Among 10 crystals that contain oxygen, a crystal with a volume per atom of 15.55 Å³, within 0.50 Å³, was sought. The volume per atom was calculated for one candidate at a time with r2SCAN in VASP. The candidates and their known values of mean atomic mass are given in the table below.

<table>
<tr><th>candidate</th><th>structure</th><th>mean atomic mass (u)</th></tr>
<tr><td>Cu2HgSiO4</td><td>Pmn2_1</td><td>52.47</td></tr>
<tr><td>YAl3O6</td><td>R3</td><td>26.58</td></tr>
<tr><td>HfTi2VO8</td><td>Imm2</td><td>37.76</td></tr>
<tr><td>SiGePb6O2</td><td>P4/mmm</td><td>137.59</td></tr>
<tr><td>LuScO3</td><td>R32</td><td>53.58</td></tr>
<tr><td>LuSc2AlO6</td><td>P-6m2</td><td>38.79</td></tr>
<tr><td>TiW2MoO8</td><td>Cm</td><td>53.29</td></tr>
<tr><td>BaSc2FeO6</td><td>R-3</td><td>37.91</td></tr>
<tr><td>MgAlNO</td><td>Pmc2_1</td><td>20.32</td></tr>
<tr><td>La2BiO2</td><td>I4/mmm</td><td>103.76</td></tr>
</table>

The choice of candidates relied on earlier results for crystals that contain oxygen, in which the volume per atom is mostly larger where the mean atomic mass is higher.

1. The calculation for LuSc2AlO6, taken first, yields 12.05 Å³.
2. This is below the target, so a crystal with a higher mean atomic mass was chosen next: LuScO3, whose mean atomic mass is 53.58 u. It gives 12.74 Å³.
3. Linear estimate: a mean atomic mass of about 113.81 u. Nearest remaining candidate: La2BiO2, with 103.76 u. Result: 23.60 Å³.

The search was stopped after three runs. According to the results so far and the rule used to select candidates, the sought crystal should have a mean atomic mass in the range 53.58 u to 103.76 u. No untried candidate lies in this range, and the closest value obtained was 12.74 Å³, for LuScO3.